Of 12 films that contain strontium, one with a band gap of 1.787 eV, within 0.100 eV, is sought. Each candidate is calculated in turn with r2SCAN in the unnamed code. For each candidate, the mean nearest-neighbour distance is already available from earlier calculations:

```
candidate         crystal structure                    film  mean nearest-neighbour distance (Å)
Sr2ZrTiO6(100)                 I4/m                   8.5 Å                                 2.05
KSrCO3F(11-20)                P-6m2                   7.8 Å                                 1.82
Sr3SiO(001)                    Pnma                  14.1 Å                                 2.64
SrTiO3(100)                  I4/mcm                   8.3 Å                                 2.00
SrCaSb(100)                  I4/mmm                   4.8 Å                                 3.21
SrCu2Sb2(100)                P4/nmm                   6.8 Å                                 2.75
Sr2HfSnO6(100)                 I4/m                  11.5 Å                                 2.12
Sr5TeSe4(100)                  I4/m                   9.9 Å                                 3.04
Sr8Pb4As6O3(100)                  –  7 Å, Pb at the surface                                 2.70
BaSrBiCl(110)                P4/mmm                   6.6 Å                                 3.25
BaSr2PbO4(11-20)                  –  8 Å, Pb at the surface                                 2.31
SrCaZn4P4(010)                 C2/m                   4.0 Å                                 2.45
```

Among films that contain strontium, a larger mean nearest-neighbour distance has mostly gone with a smaller band gap in earlier results. The choice of candidate follows this trend.

1. For Sr3SiO(001), the first candidate, the band gap is 0.262 eV.
2. Below the target, so the choice moves to a smaller mean nearest-neighbour distance. Sr2HfSnO6(100) (2.12 Å) gives 3.314 eV.
3. Linear estimate from the last two results: mean nearest-neighbour distance about 2.38 Å. Closest remaining candidate: BaSr2PbO4(11-20), at 2.31 Å. Result: 3.095 eV.
4. Since the last result is too high, the next candidate has a larger mean nearest-neighbour distance: SrCaZn4P4(010), at 2.45 Å, giving 1.952 eV.

No crystal found. The mean nearest-neighbour distance sought lies between 2.45 Å and 2.64 Å, as follows from the results so far and the rule guiding the search. None of the remaining untried candidates has a mean nearest-neighbour distance there. Closest value: 1.952 eV, for SrCaZn4P4(010).